The task here is to find the share of Sn replaced by Ge that brings the mean nearest-neighbour distance of Si5Sn3 (Cm) to 2.3989 Å, with a tolerance of 0.0040 Å. The answer comes from calculations with PBE using VASP 6.6.1. Calculations are available only at the following settings: 0, 33.3, 66.7, 83.3 and 100 %.

At 0 %, the first calculation gives 2.4657 Å.

Since the first run already sat at one end of the range of settings and its value was too high, the remaining candidates all lie on one side of it. Of these, 33.3 % comes next, and it gives 2.4361 Å.

Since the last step helped but did not go far enough, the next run is at 66.7 %. It gives 2.4115 Å.

A straight line through the last two runs reaches the target at about 84 %. The nearest available setting is 83.3 %, which gives 2.3987 Å.

This is within the tolerance of the target, so the search ends here.

The table below lists all of these runs in the order in which they were made.

| share replaced (%) | mean nearest-neighbour distance (Å) |
|---|---|
| 0 | 2.4657 |
| 33.3 | 2.4361 |
| 66.7 | 2.4115 |
| 83.3 | 2.3987 |